Which of 12 crystals of space group Pmm2 has a Fermi velocity of 4.6 ×10⁵ m/s, within 0.2 ×10⁵ m/s? The Fermi velocity is calculated for one candidate at a time with PBE in the unnamed code.

For each candidate, the mean nearest-neighbour distance is already known from earlier calculations. The values follow.

```
candidate  mean nearest-neighbour distance (Å)
CoNiSi2                                  2.355
AlGaSbN                                  2.154
ScTi2V                                   2.796
GeSn2C                                   2.258
CoNiGe2                                  2.402
CoCuAuPt                                 2.637
LiInTeO                                  2.319
CoNiSn2                                  2.554
SiGe2C                                   2.081
VMoN2                                    2.112
ZrVSnC                                   2.229
NbCo2Ni                                  2.464
```

Earlier results on crystals of space group Pmm2 give a trend. Where the mean nearest-neighbour distance is larger, the Fermi velocity is mostly lower. The choice of candidate follows it.

1. The search starts with AlGaSbN. The result is 7.3 ×10⁵ m/s.
2. The value is too high. So the next pick is CoNiGe2, whose mean nearest-neighbour distance is larger, at 2.402 Å. It gives 3.3 ×10⁵ m/s.
3. A straight line through the last two results reaches the target at a mean nearest-neighbour distance near 2.321 Å. The closest candidate still left is LiInTeO (2.319 Å), which gives 4.5 ×10⁵ m/s.

This crystal is the one sought. No further candidates need checking.